In this example, runs with r2SCAN+rVV10 in VASP 6.6.1 are made at different settings of pressure until the density of states near the Fermi level of TaReMo2S8 (P2/m) lies within 0.01 states/eV per atom of 0.48 states/eV per atom. The crystal structures were relaxed beforehand with r2SCAN+D3(BJ). Calculations are available only at the following settings: 0, 1.5, 3 and 4.5 GPa.

The first run, at 0 GPa, gives 0.56 states/eV per atom. An extreme setting was used first, and the value it produced is above the target. Because no setting lies further out, the search proceeds inward to 1.5 GPa, which gives 0.53 states/eV per atom. A straight line through the last two points puts the target near 4.0 GPa. We run at 4.5 GPa, the nearest available setting, and obtain 0.48 states/eV per atom. This meets the target of 0.48 states/eV per atom within the tolerance. The search is complete.

The table that follows summarizes every run above, ordered as performed.

```
pressure (GPa),DOS within 0.4 eV of the Fermi level (states/eV per atom)
0,0.56
1.5,0.53
4.5,0.48
```